Exercise: at which biaxial strain in the (001) plane does the volume per atom of Sn4PbSe5 (I4/mmm) reach 28.215 Å³, within 0.080 Å³? We answer this with PET-MAD-S 1.6 calculations in UPET 0.3.1. Consider only -1.6, -0.8, 0, +0.8 and +1.6 %, since runs at any other setting are not possible here.

Start with −1.6 %. The result is 27.099 Å³. The value so far is too low. Since stretching a crystal usually gives it more volume, the next setting is −0.8 %. It gives 27.483 Å³. A straight line through the last two runs reaches the target at about +0.72 %. The nearest available setting is +0.8 %, which gives 28.254 Å³. The tolerance is satisfied, and the search is complete.